**A search among crystals of space group R3c for a given band gap**

The band gap of 15 crystals of space group R3c is not yet known. One with 0.87 eV, within 0.10 eV, is wanted. They are calculated one at a time with PBE in Quantum ESPRESSO 7.5.

The candidates and their formation energies from earlier calculations are listed in the table.

| candidate | formation energy (eV/atom) |
|---|---|
| VIrO3 | -1.29 |
| ScAlO3 | -3.21 |
| GaInSe3 | -0.42 |
| TiAlO3 | -2.81 |
| RuBiO3 | -0.90 |
| CrInO3 | -1.71 |
| LiNbO3 | -2.56 |
| AlBiO3 | -2.05 |
| LaAlSe3 | -1.27 |
| AgS3N | 0.41 |
| CsPbF3 | -2.53 |
| LiTaS3 | -0.98 |
| TaAgO3 | -1.98 |
| TiIrO3 | -1.61 |
| ScCrO3 | -2.72 |

In crystals of space group R3c, formation energy and band gap mostly move in opposite directions, according to earlier results. So a higher formation energy points to a smaller band gap. This guides the choice.

GaInSe3 goes first and gives 0.00 eV. The result is below the target, so a crystal with a lower formation energy comes next. This is LiTaS3, with -0.98 eV/atom. Its result is 0.93 eV. This crystal is the one sought. No further candidates need checking.